## A worked search through films with (110) faces for a given ionisation energy

Here it is shown how one of 8 films with (110) faces can be found with an ionisation energy within 0.070 eV of 4.552 eV. Each calculation is made with PBEsol in VASP and covers a single candidate. A different method, LDA, had been used to relax the crystal structures before these calculations were made.

Earlier calculations have provided the band gap of all candidates. They are collected in the following table.

```
candidate	crystal structure	film	band gap (eV)
Zn2Ge2As3P(110)	–	8 Å, P at the surface	0.40
GaAs(110)	Pa-3	12.2 Å	0.21
TiO2(110)	rutile	12.9 Å	2.08
ZrO2(110)	I4_1/amd	7.0 Å	3.33
ZnGeAs2(110)	–	8 Å, As at the surface	0.32
SrF2(110)	fluorite	8.0 Å	5.69
AlAgTe2(110)	I-42d	13.2 Å	1.39
RbKCl2(110)	P4/mmm	12.5 Å	4.98
```

Earlier results for films with (110) faces show that those with a larger band gap mostly have a higher ionisation energy. This is used to guide the choice of the next candidate.

The search is started with AlAgTe2(110). Its ionisation energy comes out as 5.342 eV. The value is too high. The next candidate is therefore GaAs(110), whose band gap of 0.21 eV is smaller, and 4.596 eV is found for it. Since the result is close enough to the target, 4.552 eV, this crystal is taken as the answer.